## Search over biaxial strain in the (001) plane for a given density of FeCoB (Ima2)

The aim is to find the biaxial strain in the (001) plane at which the density of FeCoB (Ima2) reaches 8.070 g/cm³, to within 0.010 g/cm³. This is answered with PBEsol calculations in the unnamed plane-wave code. Only the settings -0.75, 0, +0.75 and +1.5 % are available for these runs.

Run one is made at 0 % and gives 8.134 g/cm³. The value so far is too high. Since stretching a crystal usually lowers its density, the next setting lies on the side this indicates, and +0.75 % gives 8.063 g/cm³. This is within tolerance of the target, so the search ends here. By interpolation between the calculated points, the value would equal 8.070 g/cm³ at roughly +0.676 %.